We seek, among 9 films with (100) faces, one whose minimum direct gap is 2.387 eV within 0.100 eV, calculating the minimum direct gap of one candidate at a time with r2SCAN in the unnamed code. The table lists the mean nearest-neighbour distance of each candidate as obtained in earlier calculations.

| candidate | crystal structure | film | mean nearest-neighbour distance (Å) |
|---|---|---|---|
| Al4GaP5(100) | Imm2 | 7.8 Å | 2.329 |
| MgSb2O6(100) | P4_2/mnm | 4.7 Å | 1.926 |
| ZrTiO4(100) | Pmn2_1 | 7.8 Å | 1.853 |
| BaSrCu2O3(100) | – | 13 Å, Sr at the surface | 1.967 |
| HfSnO4(100) | Cmmm | 13.6 Å | 2.022 |
| Mg2AlAgS4(100) | I-42m | 8.5 Å | 2.293 |
| Zn2CdTe3(100) | I-4m2 | 8.8 Å | 2.640 |
| Sr2ZnCu2S2O2(100) | I4/mmm | 7.9 Å | 2.232 |
| ScHfTaO6(100) | P4_2nm | 4.8 Å | 1.912 |

In earlier results for films with (100) faces, the minimum direct gap is mostly smaller where the mean nearest-neighbour distance is larger. This is used to select among the candidates. Starting with Sr2ZnCu2S2O2(100), the minimum direct gap comes out as 1.096 eV. Too low. Next candidate, smaller in mean nearest-neighbour distance: MgSb2O6(100) (1.926 Å), with 2.394 eV. The result matches the target 2.387 eV, so this is the crystal looked for. The search stops after two runs.